Goal for Mo2SeS3 (P3m1): find the strain along [1-100] under uniaxial stress at which its transverse strain reaches 0.3 %, within 0.1 %. We calculate this with PBE+D3(BJ) in the unnamed code. The available settings are limited to -3, -1.5, +1.5 and +3 %, and the answer must be sought among these.

At +1.5 % the first run comes out at −0.3 %. −1.5 % is the next setting to try, since the current value is too low and a crystal that is stretched in one direction usually shrinks across it. It comes out at 0.3 %. Close enough to 0.3 %, so we're done.